### Candidate search by shear modulus across crystals of space group I4mm

This memo reports a search among 12 crystals of space group I4mm for one with a shear modulus of 194 GPa, to within 7 GPa. Candidates are calculated one after another with PBEsol using VASP 6.6.1.

Known values of the volume per atom, from earlier calculations, are as follows.

```
candidate   volume per atom (Å³)
ZrHf2C2N                  12.097
LaScInN3                  14.180
K4Mg4SbAs3                27.718
K3NaMg4Sb4                30.371
SrMg2AlIn                 26.207
CdSnO2                    17.998
HfTi2C2N                  10.561
ZrHf3Si4S4                16.271
AlWMo                     15.315
TiAlCo                    13.251
Cs3RbI2Br2                41.042
AlInO2                    15.011
```

As earlier results for crystals of space group I4mm show, a larger volume per atom usually means a lower shear modulus. Candidates are chosen with this in mind.

The first candidate is SrMg2AlIn, and its shear modulus comes out as 12 GPa.

Next, HfTi2C2N, picked for its smaller volume per atom of 10.561 Å³ because the last value was too low. It returns 200 GPa.

The crystal meets the requirement, so no further candidates are checked. Total: two runs.